The target is a density of 6.89 g/cm³ for SnAs (rock salt), to within 0.02 g/cm³. The setting varied is pressure, and each run uses r2SCAN in the unnamed code. Calculations are available only at the following settings: 0, 1.5, 3 and 4.5 GPa.

At 0 GPa, the starting point, the result is 6.76 g/cm³. At this point the value is too low. From physics, pressure raises the density, so 3 GPa comes next, with a result of 7.03 g/cm³. On a straight line through the previous two results the target falls at about 1.4 GPa. Running at 1.5 GPa, the nearest setting, gives 6.90 g/cm³. The search is complete after three runs, since the result lies within the tolerance.

The table below gives every run in the sequence in which it was performed.

```
pressure (GPa),density (g/cm³)
0,6.76
3,7.03
1.5,6.90
```